### The pressure at which Sc3AlGa2N6 (Cm) reaches a given change in volume per atom

The question here is what pressure brings the change in volume per atom of Sc3AlGa2N6 (Cm) to -3.72 %, within 0.30 %. Runs with PBE in the unnamed plane-wave code are used to find it. Within this data set, results can only be looked up at 4, 8, 12 and 16 GPa.

Starting at 16 GPa, the calculation gives -10.37 %. The search started at one end of the available settings. That first value is too low, so the remaining candidates all lie on one side, and 12 GPa comes next. Its result is -8.41 %. The last two runs define a straight line that meets the target at about 2.4 GPa. The nearest setting available is 4 GPa, where the calculation gives -3.90 %. That lies close enough to the target of -3.72 %, so no further runs are needed.

The runs described above are summarised in the table below, in the order in which they were performed.

```json
[
  {"pressure (GPa)": 16, "change in volume (%)": -10.37},
  {"pressure (GPa)": 12, "change in volume (%)": -8.41},
  {"pressure (GPa)": 4, "change in volume (%)": -3.90}
]
```